## Strain along [1-100] under uniaxial stress and the uniaxial stress of Zn5Se2S3 (R3m)

LDA calculations in VASP locate the strain along [1-100] under uniaxial stress that gives Zn5Se2S3 (R3m) a uniaxial stress of 1.131 GPa, within 0.200 GPa. The setup permits calculations at -2.4, -1.2, +1.2 and +2.4 % and at no other settings.

The first run, at +2.4 %, gives 2.253 GPa. The current result is too high, and more stretching needs more tensile stress. The search therefore tries +1.2 % next and obtains 1.122 GPa. That meets the target of 1.131 GPa within the tolerance, and the search stops. Between the calculated points, the value reaches exactly 1.131 GPa at roughly +1.21 %.